**Crystals of space group P-6m2 that contain aluminium screened for a target longitudinal speed of sound**

The aim is to identify, among 12 crystals of space group P-6m2 that contain aluminium, one whose longitudinal speed of sound equals 4.75 km/s within 0.10 km/s. Each candidate is calculated separately in MACE using MACE-MPA-0. The following table lists the mean nearest-neighbour distance of the candidates, taken from previous calculations.

| candidate | mean nearest-neighbour distance (Å) |
|---|---|
| MnAlIn2O6 | 1.98 |
| Al9Ni | 2.72 |
| AlGaIn2O6 | 1.98 |
| AlCu6Rh | 2.60 |
| Ti4CrAlN2 | 2.25 |
| AlNi3Bi | 2.43 |
| AlGaIn2Se6 | 2.60 |
| AlGaIn2S6 | 2.45 |
| TaAlMoC | 2.31 |
| Zr6AlSiC4 | 2.40 |
| Al2Ni3Cu | 2.40 |
| ThLuAl6 | 2.84 |

For crystals of space group P-6m2 that contain aluminium, previous results show a tendency for the longitudinal speed of sound to be lower where the mean nearest-neighbour distance is larger. This is used to guide the search.

The first candidate is Ti4CrAlN2, whose longitudinal speed of sound comes out as 7.58 km/s.

With the value too high, ThLuAl6 is chosen next for its larger mean nearest-neighbour distance of 2.84 Å. The calculation returns 4.77 km/s.

At 4.77 km/s, the result for ThLuAl6 meets the target, and the search concludes after two runs.